## Target band gap in crystals that contain nitrogen

This search looks for a band gap of 2.23 eV, within 0.09 eV, among 10 crystals that contain nitrogen. Each candidate is calculated in turn, using PBE in SIESTA 5.4.2. The crystal structures were relaxed with PBEsol before these calculations. Each candidate's mean atomic mass is already known. It is listed below.

```
candidate           mean atomic mass (u)
ZrHfCN (P3m1)                      73.93
Sc2AlN3 (Cmc2_1)                   26.49
Si5CN8 (I-4)                       18.89
Ti3CrN4 (C2/m)                     31.45
Al2Ga5InN8 (P-42m)                 39.34
ZrHfCN (R3m)                       73.93
AlIn3N4 (P-43m)                    53.43
Al4Ga3InN8 (Pm)                    34.00
In2SbN (P-4m2)                     91.35
ZrHfCN (P2_1/m)                    73.93
```

Among crystals that contain nitrogen, a higher mean atomic mass mostly goes with a smaller band gap. Earlier results show this, and the search uses it.

First candidate: Sc2AlN3. Result: 0.77 eV. This falls short. The next candidate, Si5CN8, has a lower mean atomic mass of 18.89 u. Its result is 2.20 eV. This is the crystal the search looked for.